## Finding the pressure at which TiWO5 (Pmn2_1) reaches a set band gap

Target: a band gap of 0.721 eV, within 0.020 eV, for TiWO5 (Pmn2_1). Setting varied: pressure. Method: PBEsol in the unnamed code. Calculations are available only at 0, 5, 10 and 15 GPa.

The search starts at 0 GPa, which gives 0.912 eV. Starting from an end of the range gave a value that was too high. All remaining settings lie on one side, and 10 GPa is next. The result is 0.618 eV.

A straight line through the two latest results meets the target near 6.5 GPa, so the next run uses 5 GPa and gives 0.728 eV. With 0.728 eV at 5 GPa, the target is met after three runs.